# A search among crystals of space group P6_3/mmc for a given density: progress report

This search covers 9 crystals of space group P6_3/mmc. The aim is a density of 8.67 g/cm³, with a tolerance of 0.20 g/cm³, and the density is computed with r2SCAN in VASP 6.6.1 for one candidate at a time. The candidates and their known mean atomic mass are listed in the table.

```
candidate  mean atomic mass (u)
AlMo3C2                      56
Cr2AlC                       36
Nb2SbC                       80
Cr3Pt                        88
Li3Bi                        57
MoAs                         85
ScOs2                       142
Nb2BAs                       68
BeReN2                       56
```

Within crystals of space group P6_3/mmc, earlier results link a higher mean atomic mass to a higher density in most cases. This relation shapes the choice of candidates.

1. A first run for Cr2AlC yields 5.43 g/cm³.
2. Since the value is too low, we picked Nb2BAs, which has a higher mean atomic mass of 68 u. The result is 7.57 g/cm³.
3. The last two results define a straight line that reaches the target at a mean atomic mass of about 84 u. Among those left, MoAs is closest (85 u), and its result is 8.76 g/cm³.

This is within the tolerance, so this crystal is the one sought.